We want the thickness of a film with (11-20) faces at which Zn3BeSeS3 (P3m1) has an ionisation energy of 6.46 eV, to within 0.03 eV. The runs below use HSE03 in VASP. Structural relaxation was done separately, with PBEsol, ahead of the calculations reported here. For this question, the choice is limited to 3.7, 5.6, 7.5 and 9.4 Å, since those are the only settings at which runs are possible.

The first run, at 3.7 Å, gives 6.92 eV. Starting from an extreme setting, the first result was too high. Settings on that side are exhausted by definition, so we move inward to 5.6 Å. The result there is 6.58 eV. The direction was right, but the step was too short. The next run, further on at 7.5 Å, gives 6.47 eV. That result is close enough to the target, and the search ends.